Finding a crystal with a given band gap among crystals of space group I-42d

We have 8 crystals of space group I-42d. We want one with a band gap of 3.364 eV, give or take 0.200 eV. Each candidate is calculated separately with r2SCAN0 in VASP 6.6.1. Keep in mind how the structures were prepared. They were relaxed earlier with HSE06. The table below lists the mean atomic mass of every candidate. These values are already known.

| candidate | mean atomic mass (u) |
|---|---|
| ZnGeP2 | 50 |
| GaCuSe2 | 73 |
| GaAgTe2 | 108 |
| GeO2 | 35 |
| SnO2 | 50 |
| SiO2 | 20 |
| MgSiAs2 | 51 |
| GaCuS2 | 49 |

Earlier work on crystals of space group I-42d gives us a hint. If the mean atomic mass is higher, the band gap is mostly smaller. We follow this hint when choosing.

We start with GaAgTe2. The calculation gives 2.012 eV. The target is higher than this. We move to a crystal with a lower mean atomic mass. That is MgSiAs2, at 51 u. The result is 2.657 eV. The value lies below the target. The next candidate should have a lower mean atomic mass. GaCuS2 has 49 u, and it gives 3.108 eV. This falls short of the target. Next we look for a lower mean atomic mass. We take GeO2, whose mean atomic mass is 35 u. It yields 6.960 eV. This search ends without finding the wanted crystal. The results so far narrow the mean atomic mass down to a range. The search rule narrows it in the same way. That range runs from 35 u to 49 u. No untried candidate has a mean atomic mass inside it. The closest we came was GaCuS2, at 3.108 eV.